## NbAlCuRu (Pmmm) and its mean nearest-neighbour distance: a scan of biaxial strain in the (001) plane

The mean nearest-neighbour distance of NbAlCuRu (Pmmm) is calculated at several values of biaxial strain in the (001) plane with r2SCAN in VASP 6.6.1, until it reaches 2.671 Å to within 0.003 Å. Calculations are available only at 0, +0.8, +1.6 and +2.4 %.

A first run at 0 % yields 2.629 Å.

At this stage the result is too low. It is known that stretching a crystal usually moves its atoms apart, so the search moved to +1.6 %, which gave 2.671 Å.

The result is within the tolerance, and no further runs are needed.